The goal is to find the thickness of a film with (100) faces that gives NbWSi4 (C2/m) a density of states near the Fermi level of 0.43 states/eV per atom, within 0.02 states/eV per atom. Calculations with PBEsol in VASP are used for this. Results can be computed for 4, 8, 12 and 16 Å, but not for any other setting.

I started at 8 Å. This gives 0.58 states/eV per atom.

The result is above the target. With only one run, the direction is not yet known. A second run at 4 Å gives 0.86 states/eV per atom.

The last step was in the wrong direction. The search turns around. The run at 12 Å gives 0.53 states/eV per atom.

The direction of the last step was correct. It was just too small. A run further on, at 16 Å, gives 0.44 states/eV per atom.

The target of 0.43 states/eV per atom is met within the tolerance. The search took four runs.